The question is which of 11 point defects in crystals that contain aluminium has a substitution energy of 2.9 eV, within 0.2 eV. I answer it by calculating the candidates one after another with r2SCAN in the unnamed code. The table below gives the change in volume per atom of each candidate, as known from earlier calculations.

| candidate | crystal structure | defect | change in volume (%) |
|---|---|---|---|
| Li5Al4 | C2/m | Ge-doped, cell of 72 atoms | -0.34 |
| GaAlP2 | P3m1 | Pb-doped, cell of 36 atoms | 2.31 |
| NbAl2Ni | I-4m2 | Si-doped, cell of 36 atoms | -0.46 |
| Al4Bi2O9 | Pbam | Ti-doped, cell of 30 atoms | -1.05 |
| AlCo | CsCl type | In-doped, cell of 32 atoms | 2.10 |
| HfAl3 | I4/mmm | Sc-doped, cell of 40 atoms | 0.24 |
| Sc2AlInO6 | R3 | Pb-doped, cell of 40 atoms | 4.33 |
| Al2GaN3 | P3m1 | Mg-doped, cell of 48 atoms | 0.89 |
| ScAlIn2O6 | R3 | Sn-doped, cell of 40 atoms | 3.42 |
| CaAl2O4 | P2_1/m | Sc-doped, cell of 28 atoms | -1.04 |
| AlAg6Bi | Pmm2 | Zn-doped, cell of 32 atoms | -0.16 |

To choose the next candidate, I relied on earlier results for point defects in crystals that contain aluminium: in these, a larger change in volume per atom mostly comes with a higher substitution energy.

The first candidate is Sc-doped HfAl3, with a substitution energy of -0.1 eV. The value is below the target. I therefore chose Pb-doped GaAlP2, with its larger change in volume per atom of 2.31 %, and got 2.8 eV. This is the crystal I was looking for, so the search ends after two runs.